**Which of the crystals of four elements has the wanted maximum zone-centre phonon frequency without LO shift**

Which of these 11 crystals of four elements has a maximum zone-centre phonon frequency without LO shift of 918.9 cm⁻¹, within 30.0 cm⁻¹? To find out, we calculate the maximum zone-centre phonon frequency without LO shift candidate by candidate, with WC in SIESTA. From earlier calculations, the mean nearest-neighbour distance of each candidate is already known. The values are listed below.

| candidate | structure | mean nearest-neighbour distance (Å) |
|---|---|---|
| KLiNb2O6 | R3 | 2.001 |
| CdHgSeS | P3m1 | 2.574 |
| GaInAsP | Pmm2 | 2.468 |
| CaGaCuP2 | I-4m2 | 2.575 |
| CsPbBr2Cl | P4/mmm | 3.122 |
| Pb4TeSe2S | Pmm2 | 3.030 |
| Ba2YTaO6 | C2/m | 2.173 |
| Ba2CaB2O6 | R-3m | 1.732 |
| Cs2LiSbI6 | Fm-3m | 3.136 |
| HgSnCO | R3m | 2.105 |
| Mg2ZrSnO6 | P4/mmm | 2.177 |

Earlier results for crystals of four elements show that those with a larger mean nearest-neighbour distance mostly have a lower maximum zone-centre phonon frequency without LO shift. We use this to guide the choice of candidates. The calculation for Mg2ZrSnO6 comes first and gives 862.2 cm⁻¹. The result is below the target. We therefore choose a candidate with a smaller mean nearest-neighbour distance, namely HgSnCO at 2.105 Å, and obtain 608.2 cm⁻¹. Against our rule of thumb, HgSnCO takes us away from the target. Other factors besides the mean nearest-neighbour distance must matter, and we proceed with the search. We are below the target, and a crystal with a smaller mean nearest-neighbour distance comes next: Ba2CaB2O6, at 1.732 Å. Its result is 1216.4 cm⁻¹. A linear estimate gives a mean nearest-neighbour distance of about 1.914 Å. Among the remaining candidates, KLiNb2O6 comes closest at 2.001 Å. It gives 904.8 cm⁻¹. At 904.8 cm⁻¹, KLiNb2O6 is close enough to 918.9 cm⁻¹, and the search is complete after four runs.